# The volume per atom of Al2Ni (C2/m) as a function of biaxial strain in the (100) plane

At which biaxial strain in the (100) plane does the volume per atom of Al2Ni (C2/m) reach 13.58 Å³, within 0.03 Å³? Calculations with PET-MAD-S 1.6 in UPET are used to answer this. Calculations are available at -1.5, -0.75, 0, +0.75 and +1.5 % and at no other settings.

Starting at 0 % gives a value of 13.31 Å³. So far the result is too low. It is known that stretching a crystal usually gives it more volume, and this points the search toward +0.75 %. The value there is 13.45 Å³.

Fitting a straight line to the last two runs gives an estimate of about +1.45 % for the target. With +1.5 % as the nearest available setting, the result is 13.59 Å³. The target of 13.58 Å³ is thereby met within the tolerance, after three runs in all.